The question is which pressure gives Ba2TaBiO6 (P4/mmm) a density of 8.20 g/cm³, within 0.02 g/cm³. Runs at several settings with PBEsol in ABINIT answer it. For reference, the available settings are 0, 2.5, 5 and 7.5 GPa, and no others.

The search starts at 0 GPa, with a result of 8.07 g/cm³. So far the result is too low, and pressure raises the density. The search therefore continues with 5 GPa, and the value becomes 8.36 g/cm³.

A linear estimate based on the two most recent runs points to about 2.2 GPa. Running at the nearest setting, 2.5 GPa, gives 8.21 g/cm³. The value is now close enough to 8.20 g/cm³, and the search ends after three runs.

Each run mentioned above is listed here, from first to last.

\begin{tabular}{lr}
\hline
pressure (GPa) & density (g/cm³) \\
\hline
0 & 8.07 \\
5 & 8.36 \\
2.5 & 8.21 \\
\hline
\end{tabular}